We seek the shear strain between [11-20] and [1-100] at which AlGaIn4N6 (P3) has a minimum direct gap of 0.73 eV. A deviation of 0.01 eV is accepted. The minimum direct gap is calculated with r2SCAN, using VASP 6.6.1. Only the settings 0, +1.5, +3 and +4.5 % can be computed. Values between them are not available.

The first setting is 0 %. It gives 0.80 eV. The value from the first run is too high. That run used the outermost setting, so nothing lies further in that direction. We therefore turn to +3 %, and obtain 0.73 eV. The result is close enough to 0.73 eV. The search is complete after two runs.